Which of 11 crystals that contain molybdenum has a density of 7.2 g/cm³, within 0.3 g/cm³? The density is calculated with PBE in GPAW 26.7.0, one candidate at a time.

The mean atomic mass of each candidate is already known:

```
candidate    structure  mean atomic mass (u)
Ru2MoSi4Ge2         Cm                  61.7
TiMoSi            P3m1                  57.3
MnGa2Mo         P2_1/m                  72.6
TaAl6Cu2Mo2         Cm                  60.2
Co3Ni3WMo         P3m1                  79.1
MoTe2O9          P-3m1                  41.3
W5Mo              Cmmm                 169.2
AlGaMo6           Pm-3                  84.1
TaNbMo2        Heusler                 116.4
Hf3W2MoN6           P3                  90.3
WMoN2         P6_3/mmc                  77.0
```

In earlier results for crystals that contain molybdenum, mean atomic masses and densities mostly rise together: a higher mean atomic mass, a higher density. The selection follows this trend. We start with TaAl6Cu2Mo2 and obtain 6.6 g/cm³. The value falls short of the target, so the next candidate has a higher mean atomic mass. MnGa2Mo, at 72.6 u, gives 8.2 g/cm³. A straight line through the last two results puts the target at a mean atomic mass of about 64.9 u. Nearest among the rest is Ru2MoSi4Ge2 (61.7 u), which gives 7.1 g/cm³. This crystal is the one sought, and the search ends here.